The target is a formation energy of −0.43 eV/atom, within 0.04 eV/atom, among 16 crystals that contain sulfur. Each candidate is calculated separately with PET-OMAD-S in UPET. The mean atomic mass of each candidate is already known:

| candidate | structure | mean atomic mass (u) |
|---|---|---|
| Zn2Cd2HgS5 | Cm | 71.65 |
| PbS | rock salt | 119.63 |
| BeCdSeS | Pmm2 | 58.11 |
| In2CS | P3m1 | 68.43 |
| ScNbCS | R3m | 45.48 |
| Ga5Te3S2 | I4/mmm | 79.55 |
| ZrHfS4 | I4_1/a | 66.33 |
| Mg4TeSe2S | Amm2 | 51.85 |
| Cd6TeSe2S3 | P31m | 88.02 |
| Cd4Se3S | Pmmm | 89.83 |
| Cd2Ag4GeSnS8 | Pm | 69.01 |
| ZnAl4As4S | R3m | 50.51 |
| In2Ag2Te3S | C2 | 107.53 |
| CdHg4S5 | R3m | 107.51 |
| K2S3 | Pnma | 34.88 |
| K3NaH4S4 | P1 | 22.71 |

The choice is guided by earlier results for crystals that contain sulfur: where the mean atomic mass is higher, the formation energy is mostly higher as well.

First comes Zn2Cd2HgS5, which gives −0.61 eV/atom. That is too low, so a crystal with a higher mean atomic mass comes next: Cd6TeSe2S3, with 88.02 u. It gives −0.55 eV/atom. The value is too low, so Cd4Se3S is tried next for its higher mean atomic mass of 89.83 u. It gives −0.48 eV/atom. Too low. Moving to a higher mean atomic mass, the next candidate is CdHg4S5 (107.51 u), which yields −0.28 eV/atom. For a target of −0.43 eV/atom, the search rule and the results so far narrow the mean atomic mass to between 89.83 u and 107.51 u. No untried candidate lies in this interval, so the search stops here. The closest result remains −0.48 eV/atom, for Cd4Se3S.